Our task is to find the biaxial strain in the (0001) plane at which InMo3Se3 (P6_3/m) has a volume per atom of 20.0 Å³, within 0.1 Å³. Calculations with PBEsol, run in GPAW 26.7.0, will answer it. The choice is restricted to -3, -2, -1 and 0 %, since these are the only settings at which a run can be made.

Starting at 0 %, we find 21.2 Å³. So far the value is too high. Physics gives a clear hint here: stretching a crystal usually gives it more volume. Following that hint, we move to -1 % and obtain 20.8 Å³. Drawing a straight line through the last two results, we expect the target at roughly -3.0 %. We run at -3 %, the closest available setting, and obtain 20.1 Å³. This meets the tolerance, and no further runs are needed.